It was to be determined which of 11 crystals of space group P-6 has an effective electron mass of 1.070 mₑ within 0.050 mₑ. Candidates were calculated one after the other using VASP at the PBEsol level.

The candidates are listed below together with their band gap, taken from earlier calculations.

| candidate | band gap (eV) |
|---|---|
| LuYH6O6 | 3.7 |
| Ta3B3N8 | 1.2 |
| Ti3Si3N8 | 1.9 |
| Zr3Si3N8 | 2.0 |
| Sr6AlInN6 | 0.4 |
| Zr3Ge3N8 | 1.5 |
| LaYBr3Cl3 | 3.4 |
| BaSr2Cl6 | 4.4 |
| Ba3Na3BiP2 | 0.5 |
| YInH6O6 | 3.0 |
| BaSrH3NO6 | 2.7 |

For crystals of space group P-6, it was found earlier that the effective electron mass is mostly larger where the band gap is larger. This trend is used in selecting candidates. For LaYBr3Cl3, calculated first, the result was 1.512 mₑ. The value exceeds the target. Accordingly, BaSrH3NO6, whose band gap is smaller at 2.7 eV, was calculated next and yielded 2.724 mₑ. Contrary to the rule of thumb, the result for BaSrH3NO6 departed from the target. The band gap alone is thus insufficient as a guide, and the search was continued. A result above the target was obtained, so Sr6AlInN6 was selected, having a smaller band gap of 0.4 eV. The calculation gave 0.184 mₑ. Drawing a straight line through the previous two results pointed to a band gap of about 1.2 eV. Among those left, Ta3B3N8 (1.2 eV) was closest. Its result was 1.048 mₑ. The target of 1.070 mₑ is thus met within the tolerance, and the search is concluded after four runs.